The exercise asked at which pressure the mean nearest-neighbour distance of Sr2HfTiO6 (P4/mmm) reached 2.1173 Å, within 0.0020 Å. Calculations with r2SCAN in VASP were used to answer it. Runs could be carried out only at 0, 3, 6 and 12 GPa, so the search was restricted to these settings.

The first run, at 0 GPa, gave 2.1380 Å. Given a value that was too high, and given that pressure usually brings the atoms closer together, the search moved to 3 GPa. The calculation returned 2.1272 Å. According to a straight line through the two latest points, the target lay near 5.8 GPa. A run at 6 GPa, as close to this as possible, gave 2.1172 Å. This was within the tolerance of the target, and the search ended after three runs.